Question: what strain along [100] under uniaxial stress gives Sn2AsBr (Amm2) a density of 5.862 g/cm³, within 0.007 g/cm³? Runs at several settings with rev-vdW-DF2 in VASP answer it. Only the following settings can be run: -3, -1.5, 0, +1.5 and +3 %.

The first run, at -3 %, gives 5.933 g/cm³. The value so far is too high. Since stretching a crystal usually lowers its density, the next setting should lie on the side that corrects this, so the next run uses 0 %. It gives 5.866 g/cm³. The result falls within the tolerance. No further runs are needed.